Which of 12 crystals that contain carbon has an elastic constant C44 of 183.8 GPa, within 7.0 GPa? Elastic constant C44 is calculated for one candidate at a time with PBE in the unnamed code.

The formation energy of each candidate is known from earlier calculations:

```
candidate  structure  formation energy (eV/atom)
HfTaC2        P4/mmm                       -0.84
GePb4C3        P-43m                        1.27
NbSiC2        P6_3mc                        0.10
WC          wurtzite                        0.42
HgPd3C         Pm-3m                        0.12
TiNbAlC       P6_3mc                       -0.69
SiC              R3m                       -0.27
Ta2NbC3        P-3m1                       -0.65
TiZnCS           R3m                       -0.15
Si4GeC5         P3m1                       -0.13
ScNbInC       P6_3mc                       -0.59
ScNbC2          R-3m                       -0.68
```

The choice of the next candidate follows a trend seen in earlier results for crystals that contain carbon: a higher formation energy mostly comes with a lower elastic constant C44. The search starts with TiZnCS, which gives 17.7 GPa. The result falls short of the target. The next choice, HfTaC2, has a lower formation energy of -0.84 eV/atom and gives 184.9 GPa. This is the crystal being searched for, and the search ends.